We want the biaxial strain in the (0001) plane at which CoIr2 (CdI2 type) has a volume per atom of 13.860 Å³. A deviation of up to 0.030 Å³ is acceptable. The calculations use PET-OMat-S in UPET 0.3.1. Only the settings 0, +1, +2 and +3 % are open to us.

At +1 %, the first run yields 13.658 Å³. At this point the value is too low. A known fact helps here: stretching a crystal usually gives it more volume. It points the search toward +2 %. The value for +2 % is 13.864 Å³. The target was 13.860 Å³. This result lies within the tolerance, so we stop after two runs. Interpolation gives about +1.98 % as the setting for exactly 13.860 Å³.